To find which of 15 crystals that contain zinc reaches a minimum direct gap of 1.403 eV, to within 0.100 eV, the candidates go through PBE calculations in the unnamed plane-wave code one at a time.

Each candidate's formation energy has been calculated before. The values are as follows.

```
candidate          formation energy (eV/atom)
ZnCd2Se2S (I-4m2)                      -0.656
Zn2Al2CdO6 (R3m)                       -1.935
MgZn2S3 (Pmm2)                         -1.015
Mg4Zn3O7 (C2/m)                        -2.084
ZnCd5SeS5 (P3m1)                       -0.653
MgZnTe2 (R3m)                          -0.655
Zn2GeSnN4 (Pc)                         -0.026
ZnPbSeS (R3m)                          -0.562
ZnSi2SnO7 (C2)                         -2.173
Mg4Zn3O7 (R-3m)                        -2.077
Zn2Cd3S5 (Cm)                          -0.710
MgZn3S4 (R-3m)                         -0.730
MgZnO2 (C2/m)                          -1.982
ZnBe3O4 (I-42m)                        -2.324
Zn4Hg4SeS7 (P3m1)                      -0.436
```

A pattern from earlier results for crystals that contain zinc helps here: those whose formation energy is higher mostly have a minimum direct gap that is smaller. First up is ZnBe3O4, which gives 4.311 eV. The result is too high. Aiming lower, we pick a candidate with a higher formation energy, namely ZnPbSeS with -0.562 eV/atom, and obtain 1.464 eV. ZnPbSeS meets the target with 1.464 eV, after two runs.